Share of Te replaced by Se as a control on the lattice parameter c of In2TeS4 (I4/m)

At which share of Te replaced by Se does the lattice parameter c of In2TeS4 (I4/m) reach 6.796 Å, within 0.001 Å? We answer this with r2SCAN calculations in VASP. Only the settings 0, 33.3, 66.7 and 100 % are available for runs.

The search begins at 33.3 %, with a result of 6.800 Å.

This is too high, and one run does not show which way to go. A second run at 0 % gives 6.796 Å.

This meets the target of 6.796 Å within the tolerance, and the search stops.